Tuning the mean nearest-neighbour distance of GaInSbP (Pmm2) by biaxial strain in the (010) plane

At which biaxial strain in the (010) plane does the mean nearest-neighbour distance of GaInSbP (Pmm2) reach 2.5057 Å, within 0.0020 Å? This is determined by calculations with PET-MAD-S 1.6 in UPET 0.3.1. No settings other than -1.6, -0.8, 0, +0.8 and +1.6 % can be run.

A first run at +1.6 % gives 2.5465 Å.

Because stretching a crystal usually moves its atoms apart, and the value obtained so far is too high, the search was moved to +0.8 %. This run gave 2.5357 Å.

The last two runs, joined by a straight line, put the target near −1.42 %. At −1.6 %, the nearest available setting, 2.5048 Å is obtained.

The value is within the tolerance, and the search was stopped here, after three runs.